We searched for the biaxial strain in the (001) plane that brought the volume per atom of Ba2LaCu3O7 (Pmmm) to 13.2 Å³, to within 0.1 Å³, using PBEsol calculations in Quantum ESPRESSO. Only a fixed set of settings was available for the simulations: -2, -1, 0, +1 and +2 %.

At 0 %, the starting point, the result was 13.5 Å³. The value so far was too high. Since stretching a crystal usually gives it more volume, the next run used −2 %, which gave 13.2 Å³. That settled it. The result lay within the tolerance, and two runs had been enough.